A worked example: biaxial strain in the (001) plane and the in-plane stress of GaIn3N4 (Pm)

For GaIn3N4 (Pm), we look for the biaxial strain in the (001) plane that gives an in-plane stress of -1.6 GPa (within 0.3 GPa). Calculations with PBE in VASP 6.6.1 will tell us. Our choice is limited to -1.5, -0.75, +0.75 and +1.5 %. Any other setting is outside what we can compute.

First try: +1.5 %. This gives 3.3 GPa.

Physics tells us that more stretching needs more tensile stress. The value is too high, so we step to +0.75 %. The result is 1.7 GPa.

Draw a straight line through the last two runs. It reaches the target at about -0.80 %. The nearest available setting is -0.75 %. It gives -1.8 GPa.

This is close enough to the target of -1.6 GPa. We stop here.